**Which biaxial strain in the (0001) plane brings Mg4TeSeS2 (P3m1) to the wanted minimum direct gap**

To find the biaxial strain in the (0001) plane at which the minimum direct gap of Mg4TeSeS2 (P3m1) comes to 3.358 eV (within 0.030 eV), I did a series of GLLB-SC calculations with GPAW 26.7.0. Relaxation of the structures was done earlier, with PBEsol. The setup allows runs at -2, -1, 0, +1 and +2 %, but not at any other setting.

First I tried 0 % and got 3.221 eV. It came out too low. To find out which way to go, I ran +2 % as well and got 3.464 eV.

Going by a straight line through the last two points, about +1.1 % should hit the target. The nearest setting, +1 %, gave 3.346 eV. Since that falls inside the tolerance, no further runs were needed. In total it took three runs.